## Picking a crystal by its formation energy among crystals that contain hafnium

The goal: among 11 crystals that contain hafnium, find a formation energy of -2.591 eV/atom. Within 0.100 eV/atom is fine. The formation energy comes from MACE-MPA-0, run in MACE 0.3.16, candidate by candidate. The table below shows the mean nearest-neighbour distance for each candidate. We have these from earlier calculations.

| candidate | mean nearest-neighbour distance (Å) |
|---|---|
| Zr3HfSe8 (P1) | 2.685 |
| Hf5CrN6 (P4/mmm) | 2.179 |
| BaHf3O6 (P4/mmm) | 2.231 |
| HfMo2CN2 (P-3m1) | 2.174 |
| Mg7Hf (Fm-3m) | 3.176 |
| Mg2HfTiO6 (R3m) | 1.946 |
| Zr3HfS8 (I-42m) | 2.540 |
| Hf2Au (I4/mmm) | 2.964 |
| SrHfO2 (R3m) | 2.140 |
| HfCo3P2 (P6/mmm) | 2.316 |
| Zr2HfSnSe8 (I-4) | 2.653 |

Here is a useful trend. Among crystals that contain hafnium, when the mean nearest-neighbour distance is larger, the formation energy is mostly higher too. Earlier results show this. We follow it. For Zr2HfSnSe8, the formation energy is -0.900 eV/atom. That's our starting point. Too high. So next we want a smaller mean nearest-neighbour distance. That's Mg2HfTiO6, at 1.946 Å. It gives -2.889 eV/atom. Linear estimate: a mean nearest-neighbour distance of about 2.052 Å. Closest remaining: SrHfO2, at 2.140 Å. Value: -2.588 eV/atom. So this is the crystal we were looking for.